**Screening crystals that contain silver by bulk modulus**

Search over 13 crystals that contain silver for a bulk modulus of 267 GPa, within 3 GPa. One PET-OMAD-S calculation per candidate, run in UPET. The table lists the formation energy of each candidate, taken from earlier calculations.

\begin{tabular}{lr}
\hline
candidate & formation energy (eV/atom) \\
\hline
Ag2ICl (P3m1) & -0.335 \\
Cs2InAgI6 (P4/mmm) & -0.979 \\
Al2Ag2Se3S (C2) & -0.614 \\
Rb2AgBiBr6 (P4/mmm) & -1.146 \\
Ag2AuSn (Pmm2) & 0.054 \\
Ag3Ir3W4Mo2 (Pm) & 0.213 \\
SrCuAgGe2 (I-4m2) & -0.364 \\
CuAg2Sn (Pmm2) & 0.014 \\
Sc4CuAg3 (Im-3m) & -0.274 \\
LiTa2AgTe6 (C2/m) & -0.354 \\
Al4Ag3 (I4/mmm) & -0.028 \\
BaAgAs (P-6m2) & -0.749 \\
MgCdAg2 (Heusler) & -0.186 \\
\hline
\end{tabular}

For crystals that contain silver, earlier results link formation energy and bulk modulus: where the formation energy is higher, the bulk modulus is mostly higher as well. This sets the order of the search.

Starting with BaAgAs: 49 GPa.

The result is too low. Moving to a higher formation energy, Ag2AuSn at 0.054 eV/atom gives 96 GPa.

Below target. Next is Ag3Ir3W4Mo2, with a higher formation energy of 0.213 eV/atom: 268 GPa.

That is within the tolerance around the target of 267 GPa, so this crystal is the answer. The search took three runs.